## How to set the pressure so that LiGaTe2 (I-42d) reaches a chosen lattice parameter a

The question is at which pressure the lattice parameter a of LiGaTe2 (I-42d) reaches 6.24 Å, within 0.01 Å. I answered it with PBEsol calculations in VASP. You can't pick an arbitrary value here. Runs are possible only at 0, 0.5, 1 and 2 GPa.

A first calculation at 2 GPa comes out at 6.17 Å. At this point the result is too low. The physics helps here: pressure usually shortens the lattice parameters. So 0.5 GPa is the sensible next step, and it returns 6.28 Å. A straight line through the last two runs reaches the target at about 1.05 GPa. The nearest available setting is 1 GPa, which gives 6.24 Å. So 1 GPa does it, with 6.24 Å. That took three runs in total.